### Matching the volume per atom of TiWO5 (Pmn2_1) to a target value through the biaxial strain in the (001) plane

At which biaxial strain in the (001) plane does the volume per atom of TiWO5 (Pmn2_1) come to 13.539 Å³, within 0.020 Å³? This is determined with PBE in the unnamed code. Calculations are available for -1, -0.5, 0, +0.5 and +1 % only.

The first calculation, at +0.5 %, results in 13.618 Å³. The result is too high, and stretching a crystal usually gives it more volume. The next setting is therefore 0 %, for which 13.538 Å³ is obtained. With this, the tolerance is satisfied. In total, two runs were made.